The aim is a maximum zone-centre vibration frequency of 267 cm⁻¹ for MgSe (rock salt), within 4 cm⁻¹. The share of Se replaced by S required is searched for with PBEsol in VASP 6.6.1. No settings other than 0, 25, 50 and 100 % were considered in the runs.

At 25 %, the first run yields 243 cm⁻¹. As the result is too low and its dependence on the setting is not yet known, 0 % is tried as a second point. It yields 223 cm⁻¹. A linear estimate from the last two runs places the target at about 55 %, so the nearest available setting, 50 %, is used. It gives 265 cm⁻¹. This result lies within the tolerance, so no further runs are made.

Each run described above is listed in the table, in order of execution.

| share replaced (%) | max. vibration at Γ (cm⁻¹) |
|---|---|
| 25 | 243 |
| 0 | 223 |
| 50 | 265 |